### Looking through crystals of space group I4mm for a target transverse speed of sound

The question was which of 10 crystals of space group I4mm comes to a transverse speed of sound of 1.738 km/s, within 0.090 km/s. I calculated the transverse speed of sound one candidate at a time with PET-OMat-S in UPET.

The following table gives the mean nearest-neighbour distance of all the candidates, as found in earlier calculations.

```
candidate  mean nearest-neighbour distance (Å)
Ti2NbC2N                                 2.127
NbNiWSi6                                 2.461
GaFeMo                                   2.523
CoRhRu                                   2.570
MnCoNi                                   2.429
NiRhRu                                   2.597
LaRhSn3                                  2.764
CdRhGe3                                  2.626
HfTaNbC3                                 2.245
YInAg                                    3.046
```

For crystals of space group I4mm, earlier results show the mean nearest-neighbour distance and transverse speed of sound mostly move in opposite directions: where the mean nearest-neighbour distance is larger, the transverse speed of sound is mostly lower. That guided the choice.

The first candidate was CoRhRu, with a transverse speed of sound of 3.570 km/s.

That is too high, so next I took a crystal with a larger mean nearest-neighbour distance: YInAg, whose mean nearest-neighbour distance is 3.046 Å. It gave 1.746 km/s.

This time the result was 1.746 km/s for YInAg, close enough to 1.738 km/s, and two runs had been enough.